Screening crystals with the antifluorite structure for a target elastic constant C12

The question is which of 16 crystals with the antifluorite structure has an elastic constant C12 of 26 GPa, within 4 GPa. The elastic constant C12 is calculated for one candidate at a time with PBEsol in GPAW. The following table lists the previously calculated volume per atom of each candidate.

```
candidate  volume per atom (Å³)
Rh2As                     15.33
Rh2P                      13.90
Mg2Pb                     26.41
Zn2Si                     16.41
Ga2Au                     19.00
Rb2Se                     41.82
Al2Ni                     14.94
Mg2Pt                     20.03
Cd2Pb                     27.92
Al2Pt                     17.13
Mg2Si                     21.06
Zn2Ge                     17.48
K2Se                      36.44
Ga2Pt                     17.35
In2Pt                     21.44
Al2Ru                     16.43
```

The choice was guided by a trend seen in earlier results for crystals with the antifluorite structure: a larger volume per atom mostly comes with a lower elastic constant C12. A first calculation for Ga2Au yields 80 GPa. The value is too high. A candidate with a larger volume per atom, Mg2Pb at 26.41 Å³, was calculated next and yields 26 GPa. With the target of 26 GPa matched within tolerance, the search ends at this crystal after two runs.